**The biaxial strain in the (10-10) plane at which MoSiC2 (R3m) attains a chosen strain normal to the plane**

Using UPET with PET-MAD-S 1.6, we looked for the biaxial strain in the (10-10) plane at which MoSiC2 (R3m) attains a strain normal to the plane of −0.81 %, accepting results within 0.20 %. Runs are available at -2.4, -1.2, +1.2 and +2.4 % and at no other settings.

At −2.4 %, the starting point, the result is 1.78 %.

The value so far is too high. Since a crystal that is stretched in a plane usually gets thinner across it, the next run moved to −1.2 %, which gave 0.83 %.

Following a straight line through the two most recent runs, we expect the target around +0.9 %. At +1.2 %, the nearest available setting, we obtain −0.78 %.

This is close enough to −0.81 % to satisfy the tolerance, and the search stops at this point.

The following table brings together each of these runs in the order they were made.

```
strain (%)  normal strain (%)
−2.4                     1.78
−1.2                     0.83
1.2                     −0.78
```